We have 10 crystals of space group Amm2 that contain oxygen. We want one with a mean nearest-neighbour distance of 2.2077 Å, give or take 0.0100 Å. Each candidate is calculated separately with rigid-ion Morse in LAMMPS. Each candidate has a known mean atomic mass. The following table lists them.

\begin{tabular}{lr}
\hline
candidate & mean atomic mass (u) \\
\hline
Li8GeSnO8 & 20.83 \\
BaSr3Zr2O8 & 50.76 \\
CaZn3O4 & 37.53 \\
SrCaZr2O6 & 40.61 \\
Li8TiGeO8 & 16.89 \\
Si2GeSnO8 & 31.29 \\
Mg3ZnO4 & 25.29 \\
SrCaSn2O6 & 46.11 \\
Mg3Zn5O8 & 32.99 \\
ZrSiGe2O8 & 32.71 \\
\hline
\end{tabular}

Here is a useful pattern from earlier results. Among crystals of space group Amm2 that contain oxygen, the mean nearest-neighbour distance is mostly larger when the mean atomic mass is higher. This guides the search.

The search starts at Li8TiGeO8. There the mean nearest-neighbour distance is 1.8598 Å. The value lies below the target. The next candidate should have a higher mean atomic mass. SrCaZr2O6 has 40.61 u, and it gives 2.1981 Å. This is the crystal we were looking for. The search stops here.